**Screening crystals that contain strontium by effective electron mass**

Task: which of 12 crystals that contain strontium has an effective electron mass of 1.053 mₑ, within 0.030 mₑ? We calculate the effective electron mass with PBEsol in VASP 6.6.1, one candidate at a time.

Here is the minimum direct gap for each candidate, taken from earlier calculations.

```
candidate   structure  minimum direct gap (eV)
Sr2CaSe3        P-3m1                      2.7
BaSr2Ti3O9       Cmmm                      2.0
SrAlInO4          R3m                      2.1
BaSrBr2F2        R-3m                      3.0
BaSrZrSnO6     P4/mmm                      2.2
SrCaI2F2         R-3m                      3.6
SrZrAl2O6      P4/mmm                      2.3
SrCaOsH6        F-43m                      2.5
Sr2TaGaO6       Fm-3m                      3.9
SrTi2SnO6       Fm-3m                      1.5
Sr3Bi2O8         R-3m                      1.2
SrCrO4       I4_1/amd                      2.4
```

For crystals that contain strontium, earlier results show that a larger minimum direct gap mostly goes with a larger effective electron mass. We use this to pick the next candidate.

We start with BaSrZrSnO6. Its effective electron mass comes out as 0.345 mₑ. Too low. We move to a larger minimum direct gap and choose Sr2TaGaO6, whose minimum direct gap is 3.9 eV. The result is 1.045 mₑ. So this crystal is the one we wanted. We stop.